The task here is to find the biaxial strain in the (0001) plane at which the mean nearest-neighbour distance of Ge7Sn (R3) comes to 2.5439 Å, within 0.0020 Å. We answer it by calculation with PBE in CP2K. For this question the available settings are 0, +1.2, +2.4 and +3.6 %, and the answer must be drawn from among them.

The search starts at 0 %, where the calculation gives 2.5314 Å.

It helps here to recall that stretching a crystal usually moves its atoms apart. The value obtained so far is too low, so the next run uses +1.2 %, on the side this indicates, and yields 2.5428 Å. This is close enough to the target, and no further run is needed.